### Selecting one of the crystals that contain gallium by its mean nearest-neighbour distance

This section describes how I searched 11 crystals that contain gallium for a mean nearest-neighbour distance of 2.699 Å (within 0.030 Å), computing the mean nearest-neighbour distance for each candidate in turn with PBE in VASP.

The following table lists the mean atomic mass of each candidate, which was known before the search.

| candidate | structure | mean atomic mass (u) |
|---|---|---|
| Ga4Bi3Sb | I4mm | 128.45 |
| YScGaN3 | P3m1 | 40.93 |
| Ga2InAuSb4 | Pm | 117.28 |
| VGaC2 | P6_3mc | 36.17 |
| GaIn6As6P | Imm2 | 88.51 |
| Ga2BiN3 | P3m1 | 65.07 |
| Al3GaIn2P5N | P31m | 45.77 |
| AlGa5P2N4 | P3m1 | 41.13 |
| Ga3In | P6_3/mmc | 81.00 |
| GaFe3 | Cu3Au type | 59.31 |
| AlGa4InSb6 | P3m1 | 95.94 |

Earlier results for crystals that contain gallium show that those with a higher mean atomic mass mostly have a larger mean nearest-neighbour distance. I used this to guide the choice of the next candidate.

Starting with VGaC2, I obtain 1.919 Å. Since the result falls short of the target, the next candidate has a higher mean atomic mass. I took AlGa4InSb6 (95.94 u) and obtained 2.713 Å. With this result, the crystal meets the target value 2.699 Å, and no further candidates were needed.